Target: band gap of CdPbS2 (P3m1) equal to 2.48 eV (tolerance 0.02 eV). Varied: pressure. Method: PBE0@PBE, GPAW. Input structures: relaxed with r2SCAN. Runs exist for 0, 1, 2, 3 and 4 GPa only. Other settings are not covered.

A first calculation at 0 GPa gives 2.55 eV. The search started at an end of the setting range. That run gave a value above the target, so the remaining candidates all lie on one side of it. 1 GPa is next and gives 2.47 eV. This value meets the target within the tolerance, and the search is finished after two runs.